Target: a mean nearest-neighbour distance of 2.10 Å, within 0.03 Å. Candidates: 11 crystals that contain phosphorus. Each is calculated in turn with PBEsol in VASP 6.6.1.

Candidates with their known mean atomic mass:

```
candidate            mean atomic mass (u)
Al3In3Sb2As2P2 (Cm)                  73.4
ZnCd5BiAsP2 (Amm2)                   97.3
Co2PCl (P3m1)                        46.1
ZnPbAsP (P3m1)                       94.6
B5P3N2 (R3m)                         17.5
ZnGeAsP (P3m1)                       61.0
VPO5 (C2/c)                          23.1
Ga8Sb7P (P3m1)                       90.1
Ga5InP6 (P3m1)                       54.1
Al2B3P5 (R3m)                        24.1
InB3P4 (P-43m)                       33.9
```

The choice is guided by earlier results for crystals that contain phosphorus: where the mean atomic mass is higher, the mean nearest-neighbour distance is mostly larger as well.

First: ZnCd5BiAsP2. Result: 2.52 Å.

That is too high, so the next candidate has a lower mean atomic mass: ZnGeAsP, at 61.0 u. It gives 2.35 Å.

The last result is too high. A lower mean atomic mass points to InB3P4 (33.9 u), which gives 2.09 Å.

That matches 2.10 Å within the tolerance. The search stops after three runs.